The target is a minimum direct gap of 2.368 eV for GaSe (R3m), with a tolerance of 0.010 eV. Runs with PBE0 in the unnamed code are made at different values of the strain along [11-20] under uniaxial stress until it is met. Before these calculations, all structures had been relaxed with HSE06+D3. Calculations are available only at -0.8, 0, +0.8 and +1.6 %.

The search begins at +0.8 %, which yields 2.439 eV. The result lies above the target. A single run gives no direction, so the next run is at −0.8 %. This yields 2.600 eV. A straight line through the last two runs reaches the target at about +1.51 %. The nearest available setting is +1.6 %, which gives 2.365 eV. The target of 2.368 eV is thus met within the tolerance. The search ends after three runs.